We look for a crystal among 10 films that contain nickel with a maximum atomic spin moment of 0.87 μB, to within 0.10 μB. Each candidate is calculated separately, using PBE in GPAW 26.7.0. We start from the density of states near the Fermi level of the candidates, taken from earlier calculations and collected in the table below.

```
candidate,crystal structure,film,DOS within 0.2 eV of the Fermi level (states/eV per atom)
MnFe2Ni(110),Pmmm,4.1 Å,1.1
Fe4CoNi2(0001),R-3m,5.7 Å,1.0
NiPt(11-20),R-3m,9.5 Å,1.6
MnNi2Sn(110),Heusler,4.3 Å,0.8
MnFe2CoNi2(001),P2/m,6.1 Å,0.7
VNi2Cu3(111),–,"13 Å, V at the surface",0.8
FeNiCu3(001),–,"11 Å, Fe at the surface",0.7
MnGaNi2(100),I4/mmm,7.6 Å,0.7
CoNiSi(110),half-Heusler,5.7 Å,1.2
Ni2WMo(001),–,"11 Å, W at the surface",1.4
```

In earlier results for films that contain nickel, the maximum atomic spin moment has mostly been smaller where the density of states near the Fermi level is higher, so the density of states near the Fermi level serves as a guide for picking candidates.

The first candidate is MnNi2Sn(110), and its maximum atomic spin moment comes out as 3.68 μB. The result is above the target. We move to a crystal with a higher density of states near the Fermi level, NiPt(11-20) at 1.6 states/eV per atom, and obtain 0.93 μB. With 0.93 μB, NiPt(11-20) meets the target. In total we needed two runs.